### Finding the pressure that gives CaMg2As2 (P-3m1) a desired c-axis lattice thermal conductivity at 300 K

We next determine the pressure that gives CaMg2As2 (P-3m1) a c-axis lattice thermal conductivity at 300 K of 7.4 W/(m K), within 0.1 W/(m K), through a series of PET-OMat-S calculations in UPET. Runs are available at 0, 1, 2, 3 and 4 GPa and at no other settings.

The first run, at 1 GPa, gives 5.4 W/(m K). The value lies below the target. With only one point we cannot tell the direction, so we tried 3 GPa next and obtained 6.6 W/(m K). From a straight line through the last pair of results, the target should be reached near 4.3 GPa. The nearest setting available to us is 4 GPa, and it yields 7.4 W/(m K). This is within the tolerance of the target value, so the search ends here after three runs.